# Tuning the band gap of ZrHfO4 (I4_1/a) by adjusting the strain along [001] under uniaxial stress

This search looks for the strain along [001] under uniaxial stress that brings the band gap of ZrHfO4 (I4_1/a) to 4.37 eV, with a tolerance of 0.01 eV, using PBE calculations run in Quantum ESPRESSO 7.5. The calculations are restricted to the following settings: -1, -0.5, 0, +0.5 and +1 %.

A first calculation at 0 % gives a value of 4.33 eV. The value is below the target. Since one run alone does not indicate the direction, we try +1 %, which gives 4.37 eV. This is within the tolerance, and the search ends with two runs in total.